Here I looked for the strain along [100] under uniaxial stress that gives TaNbN2 (Amm2) a density of 11.73 g/cm³, allowing a deviation of 0.01 g/cm³. All runs used r2SCAN in VASP. Keep in mind that we can only run the calculations at -1, -0.5, 0, +0.5 and +1 %, so the answer has to be one of those settings.

At 0 %, the starting point, the result is 11.76 g/cm³. The current result is too high, and stretching a crystal usually lowers its density. Putting those two together, the next setting to try was +1 %. It gave 11.69 g/cm³. Drawing a straight line through the last two results puts the target at roughly +0.43 %. The closest setting I could use is +0.5 %, and it gives 11.73 g/cm³. Since this is within the tolerance, the search is finished, with three runs in total.